A search among crystals of space group P-3m1 that contain sulfur for a given band gap

Among 8 crystals of space group P-3m1 that contain sulfur, one with a band gap of 0.66 eV, within 0.02 eV, is sought. Calculations with LDA in GPAW with local orbitals are run one candidate at a time. Before these calculations, the structures had been relaxed with PBE+D3(BJ). The mean atomic mass is known for all candidates. It is listed below.

| candidate | mean atomic mass (u) |
|---|---|
| SnSeS | 76.58 |
| NbSeS | 67.98 |
| WSeS | 98.29 |
| TiSn3S8 | 55.04 |
| Sn2Se3S | 84.40 |
| TiPb2S6 | 72.74 |
| Ge2Se3S | 69.04 |
| Zr2Se3S | 75.24 |

For crystals of space group P-3m1 that contain sulfur, earlier results link the mean atomic mass and the band gap. A higher mean atomic mass mostly means a larger band gap. The choice of candidates follows this rule.

The first candidate is Sn2Se3S. Its band gap comes out at 0.38 eV.

Since the value is too low, we move to a higher mean atomic mass. The candidate is WSeS (98.29 u), which gives 0.65 eV.

This crystal is the one we looked for. The search ends here.